Searching for a wanted maximum zone-centre phonon frequency without LO shift across crystals that contain zinc

We have 14 crystals that contain zinc, and we want to find one with a maximum zone-centre phonon frequency without LO shift of 307.38 cm⁻¹, within 10.00 cm⁻¹. The maximum zone-centre phonon frequency without LO shift is calculated with PET-MAD-S 1.6 in UPET 0.3.1, one candidate at a time.

The table below lists the mean nearest-neighbour distance of each candidate, known from earlier calculations.

| candidate | mean nearest-neighbour distance (Å) |
|---|---|
| ZnCd2F6 (Immm) | 2.208 |
| K2ZnCdSb2 (P-6m2) | 3.048 |
| ZnTlGe (P6_3mc) | 2.585 |
| Zn2TeSe (R3m) | 2.506 |
| ZnHgSeS (R3m) | 2.420 |
| MgZn5Hg2Te8 (P3m1) | 2.687 |
| Zn2InAgSe4 (Pm) | 2.478 |
| ZnAgPt2 (Pmmm) | 2.714 |
| SrCa3Zn2P4 (Amm2) | 2.471 |
| ZnAu2SnS4 (I-42m) | 2.403 |
| Mg2ZnSeS2 (Cm) | 2.402 |
| TiZnBr6 (R-3) | 2.534 |
| ZnSn5Se6 (R3) | 2.690 |
| ZnCd2N2 (I4/mmm) | 2.059 |

Earlier results for crystals that contain zinc show that those with a larger mean nearest-neighbour distance mostly have a lower maximum zone-centre phonon frequency without LO shift. We can use this to guide our choice among the candidates.

1. To begin, we calculate ZnHgSeS and obtain a maximum zone-centre phonon frequency without LO shift of 289.15 cm⁻¹.
2. Since the value is too low, a crystal with a smaller mean nearest-neighbour distance is chosen next. This is Mg2ZnSeS2, with 2.402 Å, and it gives 352.03 cm⁻¹.
3. The result is above the target. Moving to a larger mean nearest-neighbour distance leads to ZnAu2SnS4, whose mean nearest-neighbour distance is 2.403 Å. The calculation gives 309.26 cm⁻¹.

This falls within the tolerance, so the search is complete after three runs, and this crystal is our answer.